Share of Ga replaced by Al needed for a given lattice parameter c in Ga2In3P5 (I-4m2)

The lattice parameter c of Ga2In3P5 (I-4m2) is to be brought to 28.793 Å, within 0.002 Å, by varying the share of Ga replaced by Al. Each run is a SevenNet-0 calculation in SevenNet. Runs are possible only at the following settings: 0, 25, 50, 75 and 100 %.

At 0 % the first run gives 28.804 Å.

An extreme setting was tried first, and its value is too high. The search therefore moves to the remaining side, starting with 25 %, which yields 28.793 Å. The target 28.793 Å is met within the tolerance, and the search ends.